The biaxial strain in the (0001) plane at which Cd2AsBr (P3m1) reaches a target mean nearest-neighbour distance

At which biaxial strain in the (0001) plane does the mean nearest-neighbour distance of Cd2AsBr (P3m1) come to 2.6548 Å? We accept results within 0.0006 Å. The calculations use MACE-MPA-0+D3(BJ) in MACE 0.3.16. Only the following settings are possible for the runs: -0.5, 0, +0.5 and +1 %.

We start at -0.5 %. The result is 2.6472 Å.

The result was too low, so the setting had to change. From physics, stretching a crystal usually moves its atoms apart. This points to 0 %, which gave 2.6513 Å.

A straight line through the last two runs reaches the target at about +0.43 %. The nearest setting we can use is +0.5 %. It gives 2.6552 Å.

This is within the tolerance, and the search is finished.